A target effective electron mass among crystals of four elements

An effective electron mass of 0.491 mₑ, within 0.020 mₑ, is the target for a search among 9 crystals of four elements. Each candidate is calculated in turn with LDA in SIESTA. All structures had previously been relaxed using PBE+D3(BJ). Values of band gap from earlier calculations are available for all candidates. They are given below.

```
candidate,structure,band gap (eV)
AlGa3Te2Se2,Cm,0.389
YTaBr5Cl3,P1,1.212
ZrHfTi2O8,Pmm2,2.187
Nb2PbAs2O9,I4/mmm,1.154
ZrHfSnS6,P3m1,0.615
HfSnSe3S,P3m1,0.410
Nb2PbBi2O9,I4/mmm,1.207
Pt2Sn2SeS7,P3m1,0.363
LiInP2O6,C2,1.744
```

Earlier results for crystals of four elements show that those with a larger band gap mostly have a larger effective electron mass. For crystals of four elements, this is used to guide the choice.

A value of 0.357 mₑ is calculated for the first candidate, Pt2Sn2SeS7. With the result too low, ZrHfSnS6 is calculated next, as its band gap of 0.615 eV is larger. The value obtained is 0.495 mₑ. This crystal is therefore the one sought, and the search ends after two runs.